Question: which biaxial strain in the (10-10) plane gives MnNiP (P-62m) a maximum atomic spin moment of 2.313 μB, within 0.008 μB? It is answered by runs with PBEsol in VASP. Only the following settings are available: 0, +0.8, +1.6 and +2.4 %.

Run one is made at 0 % and gives 2.255 μB. Result of the first run: too low, at an extreme setting. That leaves the settings on one side only. Next: +1.6 %, which gives 2.331 μB. With the target between the results at 0 % and +1.6 %, a setting in between, +0.8 %, gives 2.291 μB. As the target of 2.313 μB sits between the results of the neighbouring settings +0.8 % and +1.6 % and neither is within the tolerance, no setting fits. +1.6 % is the closer of the two, at 2.331 μB. Drawing a straight line between the two results, the target would be met at about +1.24 %.